We look for a defect formation energy of 2.08 eV, within 0.20 eV, among 10 point defects in crystals that contain nitrogen. Each candidate gets its own r2SCAN calculation in the unnamed code.

Earlier calculations give the outward shift of the neighbours for each candidate. The values are listed below.

| candidate | crystal structure | defect | mean outward shift of neighbours (Å) |
|---|---|---|---|
| Hf3TiN4 | C2/m | Hf vacancy (site 3 of 4), cell of 47 atoms | 0.1 |
| Hf2Ti2C3N | R-3m | N vacancy, cell of 31 atoms | 0.1 |
| HfN | NiAs type | Hf vacancy, cell of 35 atoms | 0.1 |
| Ta2CN | Cmc2_1 | Ta vacancy, cell of 31 atoms | 0.2 |
| Zr3SiGe2N8 | Imm2 | N vacancy (next to 1 Ge and 3 Zr), cell of 27 atoms | 0.0 |
| Ga2In2AsN3 | R3m | N vacancy (next to 1 Ga), cell of 31 atoms | -0.4 |
| ZrSi3Ge2N8 | Cc | Si-on-Ge antisite (site 2 of 2), cell of 28 atoms | -0.1 |
| Si3Ge3N8 | Cc | Si vacancy (site 1 of 3), cell of 27 atoms | 0.2 |
| ZrHfN2 | P-6m2 | Hf vacancy, cell of 47 atoms | 0.1 |
| NbMoN2 | P-6m2 | N vacancy, cell of 35 atoms | 0.0 |

The choice is guided by earlier results. For point defects in crystals that contain nitrogen, a larger outward shift of the neighbours mostly means a higher defect formation energy.

For the first candidate, the Si-on-Ge antisite in ZrSi3Ge2N8, the defect formation energy is -2.62 eV. Since the result is too low, the next choice is the Hf vacancy in Hf3TiN4, with a larger outward shift of the neighbours of 0.1 Å. The calculation gives 2.12 eV. Its result lies within the tolerance of the target value, 2.08 eV. This crystal is the one sought.